This memo records a search for the share of Zr replaced by Hf at which ZrTiH2 (Pm) has a formation energy of -0.3721 eV/atom, within 0.0008 eV/atom, using PBE in GPAW. The accessible settings are limited to 0, 33.3, 66.7 and 100 %.

At 66.7 %, the first result is -0.3592 eV/atom.

This is above the target. One run does not show which direction to go, so a second run is made at 0 %. It gives -0.3718 eV/atom. The result meets the target of -0.3721 eV/atom within tolerance. The search ends after two runs.